## Finding the biaxial strain in the (100) plane that gives Li4TaAlO6 (Amm2) a set in-plane stress

The task was to find the biaxial strain in the (100) plane that brought the in-plane stress of Li4TaAlO6 (Amm2) to -4.9 GPa, within 0.4 GPa. Calculations were done with PET-MAD-S 1.6 in UPET 0.3.1. Runs were possible only at -3, -1.5, +1.5 and +3 %.

At +3 %, the first result was 3.5 GPa.

So far the value had been too high. As more stretching needs more tensile stress, the search continued at +1.5 %, where the result was 1.9 GPa.

The direction was right but the step too small, so we tried -3 %. This gave -4.8 GPa.

The value was within the tolerance, which ended the search.